We want to find the pressure at which the band gap of As2H2C9S2Cl2 (P-1) reaches 0.939 eV, within 0.005 eV. To answer this, we run SCAN+rVV10 calculations in VASP 6.6.1. For this question, results are available only for 0, 0.5, 1 and 2 GPa.

We begin at 0 GPa, which gives 0.970 eV. Too high at the first, end-of-range setting. That leaves settings on one side only. The next, 0.5 GPa, gives 0.939 eV. This value is close enough to the target, so the search is finished.